Which crystal has an elastic constant C33 of 302 GPa, within 9 GPa? There are 11 crystals of space group P6/mmm to choose from. We calculate the elastic constant C33 for one at a time, with PET-OMat-S in UPET.

We already know the mean nearest-neighbour distance of every candidate from earlier calculations. The values are as follows.

```
candidate	mean nearest-neighbour distance (Å)
CaTiGa4	2.6961
PrMn3C2	2.2195
CeYCo6B4	2.2267
SrTiGa4	2.6895
Al2Mo	2.5999
FeNiGe2	2.4686
LiCu2	2.4451
BaTiGa4	2.7474
CrP2	2.4508
YC2	2.0206
LaPd3Pt2	2.7864
```

Among crystals of space group P6/mmm, a larger mean nearest-neighbour distance mostly goes with a lower elastic constant C33. This is known from earlier results, and it guides our choice.

For FeNiGe2, the first candidate, we get 239 GPa. Too low. We move to a smaller mean nearest-neighbour distance and choose PrMn3C2 (2.2195 Å). This gives 292 GPa. The value is below the target. The next candidate should have a smaller mean nearest-neighbour distance. We take YC2, whose mean nearest-neighbour distance is 2.0206 Å. The result is 298 GPa. This is the crystal sought. We found it after three runs.